At what biaxial strain in the (001) plane does the strain normal to the plane of Si3Ge2 (C2/m) reach 1.247 %, to within 0.100 %? This is answered with a series of r2SCAN calculations in VASP. The permitted settings are fixed at -2, -1, +1 and +2 %, and no other values can be requested.

At -1 %, the initial run yields 0.590 %. At this point the result is too low. It is known that a crystal that is stretched in a plane usually gets thinner across it, so the search moves to -2 %, obtaining 1.203 %. At -2 % the result, 1.203 %, lies within tolerance of the target of 1.247 %, and the search ends after two runs.